For Cr2PtTe4Se2 (P3m1), we need the biaxial strain in the (0001) plane at which its density comes to 7.612 g/cm³ within 0.010 g/cm³. We find it with rev-vdW-DF2 runs in VASP. Only the settings -1.5, 0, +1.5 and +3 % are available for runs.

Starting at +1.5 %, the calculation yields 7.408 g/cm³. Next comes -1.5 %, chosen because stretching a crystal usually lowers its density and the value so far is too low. This run gives 7.607 g/cm³. This lies within the tolerance of the target, so the search ends after two runs.